### Finding the biaxial strain in the (001) plane at which Ba2Si (antifluorite) reaches a wanted in-plane stress

We look for the biaxial strain in the (001) plane at which Ba2Si (antifluorite) has an in-plane stress of -0.693 GPa (to within 0.070 GPa), using CHGNet 0.3.0+D3(BJ) in the chgnet package. Runs can be performed at -1.5, -0.75, +0.75 and +1.5 %, but not at any intermediate setting.

We start at +0.75 %, which gives 0.337 GPa. Given that more stretching needs more tensile stress, we step from a result that is too high to -0.75 %. There we find -0.316 GPa. Fitting a straight line to the last two runs gives about -1.62 %. Running at -1.5 %, the nearest setting, yields -0.703 GPa. This matches the target of -0.693 GPa within the tolerance, so the search ends.